Finding the pressure at which Al2Ga2SbAs3 (Fmm2) reaches a given lattice parameter a

The task is to find the pressure that brings the lattice parameter a of Al2Ga2SbAs3 (Fmm2) to 8.127 Å, within 0.007 Å. Each run is a calculation with GFN1-xTB in tblite 0.8.0. The choice of setting is limited. A run can be made at 0, 1, 2, 3 and 4 GPa only.

The first setting is 3 GPa. It gives 8.049 Å.

The current value is too low. We recall that pressure usually shortens the lattice parameters. This points to 1 GPa as the next setting, and the calculation gives 8.126 Å. That value falls within the tolerance, and the search stops here.